The task is to find which of 13 films with (11-20) faces that contain phosphorus has an electron affinity of 4.204 eV, within 0.040 eV. The electron affinity is calculated with r2SCAN in the unnamed code, one candidate at a time. All crystal structures were first relaxed with a different method, namely PBEsol, and then used in these calculations. The following table gives, for each candidate, the band gap obtained in earlier calculations.

\begin{tabular}{lrrr}
\hline
candidate & crystal structure & film & band gap (eV) \\
\hline
In5As3P2(11-20) & R3m & 8.5 Å & 1.4 \\
In2TlP3(11-20) & P3m1 & 6.3 Å & 0.9 \\
Al2InAsP2(11-20) & P3m1 & 10.0 Å & 1.3 \\
Al4SbP3(11-20) & R3m & 9.9 Å & 0.6 \\
Ga3SbAsP(11-20) & P3m1 & 8.1 Å & 1.1 \\
AsP(11-20) & – & 9 Å, As at the surface & 0.3 \\
AlB2AsP2(11-20) & P3m1 & 8.3 Å & 0.2 \\
AlInSbP(11-20) & R3m & 6.3 Å & 0.3 \\
ScP(11-20) & P6\_3/mmc & 3.7 Å & 1.2 \\
In4As2PN(11-20) & R3m & 4.1 Å & 1.9 \\
AlIn4Sb2P3(11-20) & R3m & 6.4 Å & 0.6 \\
AlGa4P2N3(11-20) & R3m & 5.1 Å & 1.2 \\
Ga4SbAsP2(11-20) & R3m & 10.0 Å & 0.8 \\
\hline
\end{tabular}

Among films with (11-20) faces that contain phosphorus, a larger band gap has mostly gone together with a smaller electron affinity in earlier results, and the search makes use of this.

The search starts with Ga3SbAsP(11-20). Its electron affinity is 3.988 eV. This is too low, so the next candidate should have a smaller band gap: Ga4SbAsP2(11-20), with a band gap of 0.8 eV. It gives 4.210 eV. Since the result is within the tolerance, the search has found its crystal.